## Tuning the mean nearest-neighbour distance of Si3Ge2 (Cm) by changing the share of Ge replaced by C

Here we want to know what share of Ge replaced by C brings the mean nearest-neighbour distance of Si3Ge2 (Cm) to 2.40 Å, within a tolerance of 0.03 Å. Each step is a calculation with PBE using CP2K. In this tutorial, the only settings we can run are 0, 25, 50, 75 and 100 %.

Our first try is at 75 %, and it gives 1.91 Å.

Since the result is too low and a single run cannot show the direction, we try 25 % next, which gives 2.21 Å.

That moved toward the target but fell short. The next run is at 0 %, further along, and gives 2.39 Å.

Here the result matches the target of 2.40 Å within the tolerance, and the search ends.

All of the runs discussed so far are collected in the following table, from first to last.

| share replaced (%) | mean nearest-neighbour distance (Å) |
|---|---|
| 75 | 1.91 |
| 25 | 2.21 |
| 0 | 2.39 |